Which biaxial strain in the (0001) plane gives Cd (hcp) a volume per atom of 20.863 Å³? We accept results within 0.030 Å³. The calculations use UPET 0.3.1 with PET-OMAD-S. The choice is limited to -4.5, -3, -1.5 and 0 %. A run at a setting in between is not possible.

Our first calculation is at 0 %. It yields 20.964 Å³.

With the value too high, and knowing that stretching a crystal usually gives it more volume, we choose -1.5 %. This run gives 20.861 Å³.

That is within the tolerance, so the search stops here.

Between the runs, the exact value 20.863 Å³ lies at about -1.47 %.